**Screening crystals of four elements by minimum direct gap**

Target: a minimum direct gap of 1.490 eV, within 0.100 eV. The candidates are 11 crystals of four elements. We run HSE06 calculations in VASP 6.6.1, one crystal after another. The geometries come from an earlier relaxation with rev-vdW-DF2. The table below gives the known mean atomic mass of each candidate.

| candidate | structure | mean atomic mass (u) |
|---|---|---|
| GePbPBr | Pmn2_1 | 97.7 |
| W2Mo2Te5Se3 | P3m1 | 119.5 |
| MgGeSn2O6 | R3 | 43.0 |
| GeBiSbTe4 | C2/m | 130.5 |
| PbAs2Se5C | P3m1 | 84.9 |
| VSn2SbO6 | Amm2 | 50.6 |
| MgGe2SnO4 | I4mm | 44.0 |
| InPb2PO6 | Pmm2 | 65.6 |
| VPb3PO8 | R3m | 64.0 |
| InGe2SbSe5 | P3m1 | 86.3 |
| MgPbSeS | P-6m2 | 85.6 |

In earlier results for crystals of four elements, candidates whose mean atomic mass is higher mostly have a minimum direct gap that is smaller. We rely on this when choosing. First up is MgGe2SnO4, with a minimum direct gap of 2.155 eV. Too high. We move to a higher mean atomic mass and try VPb3PO8 (64.0 u). The result is 4.473 eV. Against expectation, VPb3PO8 lands further from the target. Other factors besides the mean atomic mass play a role. Since the value is too high, we look for a higher mean atomic mass. GeBiSbTe4 has 130.5 u. It gives 0.712 eV. A straight line through the last two results puts the target at a mean atomic mass of about 116.7 u. Of the remaining candidates, W2Mo2Te5Se3 comes nearest (119.5 u). It gives 1.020 eV. From a linear estimate, the target sits at a mean atomic mass of about 102.7 u. GePbPBr (97.7 u) is the closest candidate left. We get 1.528 eV. The result is close enough to the target. So this crystal is the one we wanted.